The aim is a band gap of 1.700 eV for WSeS (single layer), within 0.010 eV, by changing the strain along a shortest lattice vector under uniaxial stress. Each setting was calculated with PBEsol, using Quantum ESPRESSO. Keep in mind that we can only run the calculations at 0, +1, +2 and +4 %, so the answer has to be one of those settings.

A first run at 0 % gives 1.820 eV. Starting at an extreme setting has a useful consequence here: the value was too high, so every remaining candidate lies on the same side. The next run used +1 % and returned 1.759 eV. Drawing a straight line through the last two results puts the target at roughly +2.0 %. The closest setting I could use is +2 %, and it gives 1.699 eV. This is close enough to the target of 1.700 eV, and the search ends after three runs.